At which biaxial strain in the (100) plane does the density of MgHgF4 (Cmmm) come to 5.738 g/cm³, within 0.010 g/cm³? Calculations with PBE in CP2K 2026.2 are used to answer this. Runs can be performed at -1.6, -0.8, 0, +0.8 and +1.6 %, and at no other setting.

At +0.8 %, the first run yields 5.603 g/cm³.

It is known that stretching a crystal usually lowers its density. As the value was too low, the search moved to −0.8 %, and the result was 5.736 g/cm³. With 5.736 g/cm³ at −0.8 %, the target of 5.738 g/cm³ is met. In total, two runs were made.